### A target shear modulus among crystals that contain gallium

Among 11 crystals that contain gallium I want to find one with a shear modulus of 126.35 GPa, within 2.00 GPa. The shear modulus is computed with PET-OMat-S in UPET 0.3.1 for one candidate after another. The table below lists the mean nearest-neighbour distance of every candidate, taken from earlier calculations.

```
candidate           mean nearest-neighbour distance (Å)
AlGa4As2P3 (R3m)                                 2.4038
AlGaInN3 (P4mm)                                  2.0144
AlGaIn2N4 (P3m1)                                 1.9925
AlGaB2N4 (Pm)                                    1.6538
Ga3InSb3As (Cm)                                  2.6242
Ga4In2AsN5 (Cm)                                  2.0490
Al2GaCu2 (P3m1)                                  2.4830
Ga6SbP5 (P3m1)                                   2.4074
YGaIn2O6 (P-6m2)                                 2.1048
BaGaCuH6 (F-43m)                                 1.9695
Al3GaSb2As2 (Fmm2)                               2.5574
```

For crystals that contain gallium, I know from earlier results that the shear modulus mostly falls as the mean nearest-neighbour distance rises. Where I need a lower shear modulus, I pick a candidate whose mean nearest-neighbour distance is larger. For Ga3InSb3As, the first candidate, I find 26.09 GPa. Too low, then. I move to BaGaCuH6, whose mean nearest-neighbour distance is smaller at 1.9695 Å, and get 21.04 GPa. Contrary to what the rule of thumb suggests, BaGaCuH6 is further from the target than before. The mean nearest-neighbour distance alone does not settle the matter, so I go on. Since the value lies below the target, I choose a crystal with a smaller mean nearest-neighbour distance. This is AlGaB2N4 (1.6538 Å), which gives 127.17 GPa. The result for AlGaB2N4 is 127.17 GPa, which meets the target of 126.35 GPa after three runs.